Take Fe3Co2 (C2/m). We change its biaxial strain in the (010) plane until the mean nearest-neighbour distance is 2.4496 Å, within 0.0009 Å. The calculations are EAM, done in LAMMPS. The catch is that runs exist for -1, 0, +1 and +2 % and for nothing in between.

The first run is at 0 %. It gives 2.4525 Å.

Right now we are too high. From physics, stretching a crystal usually moves its atoms apart. So the next run should use -1 %. That run gives 2.4480 Å. We have bracketed 2.4496 Å between -1 % and 0 %. There is no setting between these two. Neither result is close enough. The best we have is -1 %, at 2.4480 Å. Interpolating linearly, the target would sit at about -0.6 %.